The task is to find the biaxial strain in the (0001) plane at which the minimum direct gap of BaSrTi2O6 (R3m) reaches 2.364 eV, within 0.010 eV. This is answered by calculations with PBE in Quantum ESPRESSO. The settings for which runs can be made are limited to -3, -2, -1 and 0 %. Values between or beyond these cannot be calculated.

The initial calculation at -2 % yields 2.286 eV. As the value falls short of the target and one point gives no direction, a second calculation is carried out at -3 %. It yields 2.210 eV.

Drawing a straight line through the last two points puts the target near -1.0 %. The next run is therefore made at -1 %, the nearest available setting, and gives 2.358 eV. This result is acceptable within the tolerance, which ends the search.